## Finding the pressure that gives BiSbTe3 (P3m1) a chosen volume per atom

Calculations with rev-vdW-DF2 in Quantum ESPRESSO 7.5 are used to find the pressure at which the volume per atom of BiSbTe3 (P3m1) comes to 32.8 Å³, within 0.1 Å³. Calculations can be run only at the settings 0, 0.5, 1 and 2 GPa, so the answer has to be taken from among these values.

The search starts at 0.5 GPa, with a result of 33.2 Å³. It is known that pressure lowers the volume per atom. As the value obtained so far is too high, the search moves to 1 GPa, and the result there is 32.8 Å³. This is within the tolerance of the target, so the search ends after two runs.